To see at which share of N replaced by B Ti5C2N3 (C2/m) attains a lattice parameter c of 7.402 Å, within 0.002 Å, we run a sequence of calculations with r2SCAN in the unnamed plane-wave code. It is worth stating the constraint explicitly: the only settings available for runs are 0, 4.76, 11.11 and 16.67 %.

A first run at 11.11 % yields 7.425 Å. The result lies above the target, and one run alone does not tell us the direction. At 4.76 % we get 7.415 Å. That moved toward the target without reaching it. The next run is further on, at 0 %, and gives 7.402 Å. This is within the tolerance, and the search is complete after three runs.